The electron affinity of films with (11-20) faces and a search for a target value

Among 11 films with (11-20) faces, I look for one with an electron affinity of 3.656 eV, allowing 0.050 eV either way. Each candidate is calculated separately with RPBE in VASP. For the structures themselves I relied on a prior relaxation with PBEsol. I start from the band gap of each candidate, known from earlier calculations:

| candidate | crystal structure | film | band gap (eV) |
|---|---|---|---|
| AlCuO2(11-20) | P6_3/mmc | 7.1 Å | 1.58 |
| CdPbSe2(11-20) | R-3m | 8.3 Å | 1.13 |
| GaInSb2(11-20) | P3m1 | 8.9 Å | 0.98 |
| Zn2SeS(11-20) | R3m | 3.9 Å | 2.74 |
| AlBSbAs(11-20) | R3m | 7.7 Å | 0.60 |
| Ga2SbAs(11-20) | R3m | 8.3 Å | 0.82 |
| InN(11-20) | wurtzite | 5.3 Å | 0.47 |
| Pb5Te2Se2S(11-20) | R3m | 8.8 Å | 1.08 |
| AlIn2P2N(11-20) | P3m1 | 3.8 Å | 1.89 |
| CuAgBr2(11-20) | R3m | 8.1 Å | 1.24 |
| Ge3Sn(11-20) | R3m | 8.3 Å, H-capped | 0.84 |

I choose the next candidate using a trend from earlier results: in films with (11-20) faces, a larger band gap mostly comes with a smaller electron affinity.

For AlIn2P2N(11-20), the first crystal I calculate, the result is 3.572 eV. That is too low, so I turn to a crystal with a smaller band gap: AlCuO2(11-20), whose band gap is 1.58 eV. It gives 2.833 eV. I expected AlCuO2(11-20) to come closer, but its result moved away from the target. The band gap is clearly not all that counts, so I continue. To bring the value up, I go to a crystal with a smaller band gap: InN(11-20) (0.47 eV). It gives 4.567 eV. From the last two results, a straight line suggests a band gap near 1.05 eV. I take Pb5Te2Se2S(11-20), the nearest of those left at 1.08 eV, and obtain 3.530 eV. A straight line through the last two results puts the target at a band gap of about 1.01 eV. Of the crystals left, GaInSb2(11-20) comes nearest, with 0.98 eV, and it gives 3.673 eV. That matches the target of 3.656 eV, and I stop after five runs.